Selection from crystals of space group C2/m that contain oxygen for a given longitudinal speed of sound

Goal: among 9 crystals of space group C2/m that contain oxygen, one with a longitudinal speed of sound of 5.644 km/s, within 0.200 km/s. Candidates run one by one with SevenNet-l3i5 in SevenNet. The table gives the mean nearest-neighbour distance of each candidate, taken from earlier calculations.

| candidate | mean nearest-neighbour distance (Å) |
|---|---|
| LaGaAu2O4 | 2.059 |
| LaYSi2O7 | 1.769 |
| Na8NbGaO8 | 2.090 |
| La4B2O5 | 1.902 |
| MgAl4SnO8 | 1.905 |
| ZrHfO4 | 2.075 |
| Na2AlGaO4 | 2.073 |
| Rb8NbGaO8 | 2.291 |
| K8NbGaO8 | 2.235 |

For crystals of space group C2/m that contain oxygen, earlier results link a larger mean nearest-neighbour distance mostly to a lower longitudinal speed of sound, which guides the next choice.

The first candidate, K8NbGaO8, gives 3.581 km/s.

That is too low, so the next candidate has a smaller mean nearest-neighbour distance: LaGaAu2O4, with 2.059 Å. It gives 3.965 km/s.

The value lies below the target, and a candidate with a smaller mean nearest-neighbour distance is taken: La4B2O5 (1.902 Å), which gives 5.041 km/s.

Linear estimate from the last two results: mean nearest-neighbour distance about 1.814 Å. Closest remaining is LaYSi2O7, at 1.769 Å, giving 6.366 km/s.

The search ended without a match after four runs. From the results so far and the search rule, the wanted crystal should have a mean nearest-neighbour distance between 1.769 Å and 1.902 Å, but no untried candidate falls in that range. The closest result was that of La4B2O5, at 5.041 km/s.